Among 11 crystals of space group P2/m, you look for a density of 4.20 g/cm³, with a tolerance of 0.10 g/cm³. The calculations run one by one in UPET with PET-OMat-S+D3(BJ). You start from the known mean atomic masses of the candidates, listed below.

| candidate | mean atomic mass (u) |
|---|---|
| ScAgBr4 | 78.74 |
| TaPBr8 | 85.12 |
| ZrHfS4 | 66.33 |
| Sn2TeSe2S | 92.50 |
| ScAgI4 | 110.07 |
| W2Se3S | 106.11 |
| Bi2Se2S | 121.59 |
| ZrPtS4 | 69.09 |
| NaLaMg4Bi4 | 109.50 |
| ZrSnS4 | 56.36 |
| ScAgCl4 | 49.10 |

Among crystals of space group P2/m, those with a higher mean atomic mass mostly have a higher density in earlier results, and this guides our choice.

1. You start with ScAgI4, which gives 5.40 g/cm³.
2. The result lies above the target. You move to a lower mean atomic mass and pick Sn2TeSe2S (92.50 u), which yields 5.88 g/cm³.
3. The rule of thumb fails for Sn2TeSe2S, whose result lies further from the target. Other factors besides the mean atomic mass matter, and the search continues. To bring the value down, you take ZrPtS4, with a lower mean atomic mass (69.09 u), and obtain 5.76 g/cm³.
4. That is too high, so the next candidate has a lower mean atomic mass: ScAgCl4, with 49.10 u. It gives 3.31 g/cm³.
5. The last two points suggest, on a straight line, a mean atomic mass of roughly 56.36 u. Among the remaining crystals ZrSnS4 is closest, at 56.36 u. Its result is 4.20 g/cm³.

That matches the target of 4.20 g/cm³, and the search ends after five runs.